## A crystal with a chosen band gap, picked from crystals of four elements

Question: which of 9 crystals of four elements has a band gap of 1.5 eV, within 0.1 eV? The band gap is calculated with PBE0 in VASP, one candidate at a time. The crystal structures come from an earlier relaxation with r2SCAN.

The mean atomic mass of each candidate is already known:

| candidate | structure | mean atomic mass (u) |
|---|---|---|
| YSc2Al2N5 | C2/m | 30 |
| CdHgSeS | Ima2 | 106 |
| GaCuW2O8 | P2 | 52 |
| AlIn4As3P2 | Cm | 77 |
| Zn2BeSe2S | Imm2 | 55 |
| YSc2GaN4 | Cmmm | 38 |
| AlGaIn6Te8 | Amm2 | 113 |
| InB2PN2 | P3m1 | 33 |
| Hg4Te2SeS | P3m1 | 146 |

For crystals of four elements, earlier results indicate that the band gap is mostly smaller where the mean atomic mass is higher. The search uses this to decide which candidate to try. AlIn4As3P2 is calculated first. It gives 1.8 eV. Too high, so the search moves to a higher mean atomic mass. CdHgSeS has 106 u and gives 1.5 eV. This is the one that was looked for, with the target of 1.5 eV met.